For Sb2S3 (R-3m), the question is which biaxial strain in the (0001) plane gives a density of 4.863 g/cm³, to within 0.010 g/cm³. It is answered with PBE+D3(BJ) calculations in VASP. No settings other than -2.4, -1.2, 0, +1.2 and +2.4 % are available for calculation.

A first run at −1.2 % yields 4.838 g/cm³. The value so far is too low. Since stretching a crystal usually lowers its density, the next setting is −2.4 %, which gives 4.900 g/cm³. No available setting gives 4.863 g/cm³ within the tolerance. The neighbouring settings −2.4 % and −1.2 % bracket it, and −1.2 % is the closer, with 4.838 g/cm³. On a straight line between them, the target is reached at about −1.7 %.